Let us find the pressure at which CdCO3 (R-3c) reaches a lattice parameter c of 14.76 Å, to within 0.07 Å. We try settings one at a time, calculating each with UPET 0.3.1 at the PET-OMAD-S level. The available settings are limited to 0, 3, 6 and 12 GPa.

Our first try is at 3 GPa, and it comes out at 15.74 Å. So far the result is too high. Here it helps that pressure usually shortens the lattice parameters. Following that, we move to 6 GPa, which gives 15.39 Å. From the last two results, a straight line suggests about 11.4 GPa. So we try 12 GPa, the nearest available setting. The result is 14.75 Å. The result falls within the tolerance, so the search is finished after three runs.

Here is the complete list of runs, in the order in which they were done.

| pressure (GPa) | c (Å) |
|---|---|
| 3 | 15.74 |
| 6 | 15.39 |
| 12 | 14.75 |